Among 9 crystals of space group Ccce, one with a lattice parameter c of 6.16 Å, within 0.04 Å, is sought. Calculations use PET-MAD-S 1.6 in UPET 0.3.1, one candidate per run. Candidates and their mean atomic mass, known beforehand:

```
candidate  mean atomic mass (u)
PdPb4                       187
AuPb4                       205
In4Cu                       105
AuSi4                        62
PdSn4                       116
PtGe4                        97
AuSn4                       134
IrSn4                       133
Ag4Bi                       128
```

In earlier results for crystals of space group Ccce, the mean atomic mass and the lattice parameter c mostly rise together. A candidate with a higher mean atomic mass is therefore expected to have a larger lattice parameter c.

1. The search starts with AuSn4: lattice parameter c is 6.53 Å.
2. The result is above target. Next is In4Cu, with a lower mean atomic mass of 105 u, giving 6.17 Å.

The target is met by In4Cu: 6.17 Å.